Which of 10 crystals that contain lanthanum has an effective electron mass of 0.69 mₑ, within 0.05 mₑ? The effective electron mass is calculated with PBEsol in Quantum ESPRESSO, one candidate at a time. All calculations used structures previously relaxed with PBE. Values of minimum direct gap, known from earlier calculations, are as follows for each candidate.

| candidate | structure | minimum direct gap (eV) |
|---|---|---|
| LaYAl2O6 | R32 | 4.56 |
| LaScO3 | P3m1 | 3.61 |
| LaHfTaO6 | P312 | 4.29 |
| La5ScO9 | R3 | 3.86 |
| LaYGa2O6 | P4/mmm | 3.07 |
| La2ZnO4 | Cmce | 2.18 |
| LaBO3 | P2_1/m | 4.36 |
| BaLaGaO4 | I4mm | 3.16 |
| LaNbPb2O6 | C2/m | 1.98 |
| LaTi2AuO6 | P4/mmm | 1.63 |

Among crystals that contain lanthanum, earlier results show a common trend: the larger the minimum direct gap, the larger the effective electron mass, in most cases. This trend directs the search.

First, LaYAl2O6 is calculated, with an effective electron mass of 1.28 mₑ. The last value is too high. Choosing a smaller minimum direct gap leads to BaLaGaO4, with a minimum direct gap of 3.16 eV, which gives 0.62 mₑ. A candidate with a larger minimum direct gap should bring the value up. The next one is LaScO3, whose minimum direct gap is 3.61 eV, and it gives 1.01 mₑ. In all, three runs were made, with 0.69 mₑ as the aim. The results and the guiding rule narrow the minimum direct gap of the wanted crystal to the range from 3.16 eV to 3.61 eV. No candidate still untried lies in this range, so the search closes without a match. The best result was BaLaGaO4's, at 0.62 mₑ.